The effective electron mass of crystals that contain zinc and the search for a wanted value

The aim of this search is to find which of 10 crystals that contain zinc has an effective electron mass of 0.112 mₑ, within 0.020 mₑ. The effective electron mass is calculated with PBEsol in the unnamed code for one candidate at a time. Earlier calculations give the minimum direct gap for each candidate, as shown in the following table.

| candidate | minimum direct gap (eV) |
|---|---|
| ZrZnCu2Se4 (I-4) | 1.2 |
| Mg3Zn3SeS5 (P3m1) | 1.8 |
| ZnTeH4N2 (P2_1) | 2.2 |
| CaZnC2O6 (R-3) | 5.0 |
| ZnAlSbTe (R3m) | 1.1 |
| Zn2GaCuS4 (I-42m) | 1.3 |
| Zn2CdTe2Se (Cm) | 0.7 |
| CsZnF3 (cubic perovskite) | 4.4 |
| ZnSnAsP (Cc) | 0.3 |
| ZnCd3Te4 (P3m1) | 0.7 |

The choice was guided by a trend seen in earlier results for crystals that contain zinc, namely that a larger minimum direct gap mostly comes with a larger effective electron mass.

The first calculation is made for ZnCd3Te4 and gives 0.065 mₑ.

The value falls short of the target, and the search therefore moves to a larger minimum direct gap. For ZnAlSbTe, with a minimum direct gap of 1.1 eV, the result is 0.106 mₑ.

This crystal therefore meets the target of 0.112 mₑ, and no further candidates need to be examined.